Sought here is the pressure that gives Cd2TeO (P3m1) a mean nearest-neighbour distance of 2.350 Å within 0.002 Å. The values come from PET-OMat-S in UPET. At settings other than 0, 1, 2 and 4 GPa, no runs can be done.

Starting at 0 GPa yields 2.391 Å. The value so far is too high. Since pressure usually brings the atoms closer together, the next run moves to 2 GPa, which gives 2.369 Å.

A straight line through the last two runs reaches the target at about 3.7 GPa. The nearest available setting, 4 GPa, gives 2.350 Å. After three runs, 4 GPa gives 2.350 Å, which meets the target of 2.350 Å.